Among 9 crystals of space group P-3m1, one with a band gap of 1.0 eV (tolerance 0.1 eV) is wanted. Candidates are calculated singly with G0W0@PBEsol in VASP. The crystal structures were relaxed beforehand with rev-vdW-DF2. The mean atomic mass is available for each candidate beforehand:

| candidate | mean atomic mass (u) |
|---|---|
| Ge2Sb2Te5 | 114.1 |
| Si3H | 21.3 |
| Ga2Ge2O5 | 40.5 |
| Sc2Ge2S5 | 43.9 |
| Pb2Bi2Se5 | 136.4 |
| Ge2As2Te5 | 103.7 |
| Sc2Pb2Se5 | 99.9 |
| Sc2Ge2Se5 | 70.0 |
| In2Ge2O5 | 50.5 |

Among crystals of space group P-3m1, a higher mean atomic mass has mostly gone with a smaller band gap in earlier results. The search uses this to pick candidates.

Starting with Sc2Ge2S5, we obtain a band gap of 1.2 eV. Above the target, so the search turns to a higher mean atomic mass. Sc2Ge2Se5, at 70.0 u, yields 1.1 eV. With this result, the sought crystal is found and the search is complete.